Which strain along [010] under uniaxial stress brings the density of WMoN2 (C2/m) to a set value

Using MACE-MPA-0 in MACE 0.3.16, we calculate the density of WMoN2 (C2/m) at several values of the strain along [010] under uniaxial stress until it reaches 12.886 g/cm³, within 0.006 g/cm³. Calculations are available only at -1, -0.5, 0, +0.5 and +1 %, so the answer has to be chosen from among these settings.

A first calculation at +1 % yields 12.803 g/cm³.

The result up to now is too low. It is known that stretching a crystal usually lowers its density, so the setting should be changed in that sense, and we therefore try +0.5 %, obtaining 12.830 g/cm³.

Drawing a straight line through the last two results, we expect the target near -0.54 %. We therefore run at -0.5 %, the closest available setting, and obtain 12.886 g/cm³.

The result agrees with 12.886 g/cm³ to within the tolerance, and no further runs are needed.